For ZnS (P6_3mc), we look for the strain along [11-20] under uniaxial stress that brings the density to 4.215 g/cm³, within 0.005 g/cm³. The runs are done with PBEsol in GPAW. Runs can only be done at -3, -1.5, 0, +1.5 and +3 %. Nothing in between is available.

At -1.5 %, the first calculation yields 4.239 g/cm³.

We know that stretching a crystal usually lowers its density. With the value so far too high, the next setting to try is 0 %. It gives 4.214 g/cm³.

This lies within the tolerance, and the search ends.